# Search for a target ionisation energy among films that contain barium

Which of 11 films that contain barium has an ionisation energy of 8.9 eV, within 0.2 eV? To answer this, the ionisation energy is calculated for one candidate at a time with HSE06@PBE in GPAW. The crystal structures were relaxed beforehand with PBE. Each candidate's band gap, from earlier calculations, appears in the table below.

| candidate | crystal structure | film | band gap (eV) |
|---|---|---|---|
| BaWO4(001) | I4_1/a | 12.9 Å | 6.273 |
| Ba2SnO4(001) | I4/mmm | 13.4 Å | 3.748 |
| BaSrF4(100) | Pmn2_1 | 6.0 Å | 7.849 |
| BaSrCl4(110) | – | 10 Å, Sr at the surface | 5.815 |
| BaSe(110) | rock salt | 9.4 Å | 2.829 |
| BaSeS(010) | Cc | 9.8 Å | 2.177 |
| BaF2(111) | fluorite | 18.0 Å | 8.082 |
| BaAg2S2(11-20) | P-3m1 | 4.4 Å | 2.267 |
| BaLiBi(10-10) | P-62m | 21.8 Å | 0.974 |
| BaTe(110) | rock salt | 7.5 Å | 1.643 |
| BaSrO2(110) | P4/mmm | 10.9 Å | 3.275 |

Guided by earlier results for films that contain barium, in which a larger band gap mostly came with a higher ionisation energy, the search picks its candidates accordingly. The first candidate is BaSrCl4(110), with a calculated ionisation energy of 7.4 eV. Since the result falls short of the target, the next candidate is BaF2(111), with a larger band gap of 8.082 eV. Its result is 9.0 eV. With a result of 9.0 eV, BaF2(111) meets the target of 8.9 eV, and the search ends after two runs.